Calculations with SevenNet-l3i5 in SevenNet were made one candidate at a time to find which of 12 crystals of four elements had a formation energy of -0.6934 eV/atom, with a tolerance of 0.0600 eV/atom.

For each candidate, the mean nearest-neighbour distance was available from previous calculations, as the table shows.

```
candidate	structure	mean nearest-neighbour distance (Å)
Zn7HgSeS7	Pm	2.3807
MgPbSeS	R3m	2.7841
Al3GaCu4O8	C2/m	1.8932
AlInAg2O4	P1	2.0267
AlInCu2O4	P-31m	1.9143
InPd6BBi	P-6	2.5310
TiNbSi2Ge2	C2	2.6065
NaMn2InSe4	I-42m	2.6142
Ti2TaVSi8	C222	2.5197
TiTaAlC	P-3m1	2.3279
Al2Ga5BiO12	R3	1.9540
W2MoSi5Ge	Cm	2.6232
```

Among crystals of four elements, a larger mean nearest-neighbour distance had mostly gone with a higher formation energy in earlier results. The choice of candidates followed this trend. A first calculation, for Al2Ga5BiO12, gave a formation energy of -1.9631 eV/atom. This was too low, so a crystal with a larger mean nearest-neighbour distance was taken next: W2MoSi5Ge, whose mean nearest-neighbour distance was 2.6232 Å. It gave -0.3322 eV/atom. A straight line through the last two results put the target at a mean nearest-neighbour distance of about 2.4750 Å. Of the candidates left, Ti2TaVSi8 came nearest, at 2.5197 Å, and it gave -0.5295 eV/atom. By a linear estimate through the last two results, the target lay at a mean nearest-neighbour distance of about 2.4337 Å. Of those not yet calculated, Zn7HgSeS7, at 2.3807 Å, came closest. It gave -0.6977 eV/atom. This crystal matched the target, and the search was complete after four runs.